Finding the pressure that gives HfSn3Se8 (P-4m2) a target density

Using VASP 6.6.1 at the PBE+D3(BJ) level, we search for the pressure that brings the density of HfSn3Se8 (P-4m2) to 6.230 g/cm³ within 0.040 g/cm³. Within this study, simulations are restricted to 0, 2, 4 and 8 GPa.

A first calculation at 4 GPa returns 6.682 g/cm³. The value so far is too high. Since pressure raises the density, the next run uses 0 GPa and gives 6.218 g/cm³. Since this matches the target of 6.230 g/cm³ within the tolerance, no further runs are needed.